The aim was to find the strain along [001] under uniaxial stress that brings the mean nearest-neighbour distance of GaInAu2O4 (C2/m) to 2.0348 Å, within 0.0004 Å. I calculated it with PET-MAD-S 1.6 in UPET 0.3.1. Calculations are possible at -3, -2, -1 and 0 % only, and at no other setting.

The first run, at 0 %, gives 2.0398 Å. So far the value is too high. Since stretching a crystal usually moves its atoms apart, I moved to -1 %, which gives 2.0371 Å. Taking the last two runs and joining them by a straight line gives about -1.9 % for the target. Running -2 %, the closest available, gives 2.0346 Å. I accepted this value, since it lies within the tolerance, and made no further runs.